We want the biaxial strain in the (0001) plane at which HfTi2CN2 (P3m1) has a volume per atom of 10.42 Å³, within 0.03 Å³. To find it, runs are made with PET-OMat-S in UPET. Runs are possible at -1.2, 0, +1.2 and +2.4 % and at no other settings.

A first calculation at 0 % yields 10.58 Å³. As things stand the result is too high. We know that stretching a crystal usually gives it more volume, and this points towards -1.2 %. That setting gives 10.41 Å³.

This is within the tolerance of the target, and the search is complete. Between the runs, the value should equal 10.42 Å³ exactly at about -1.13 %, by interpolation.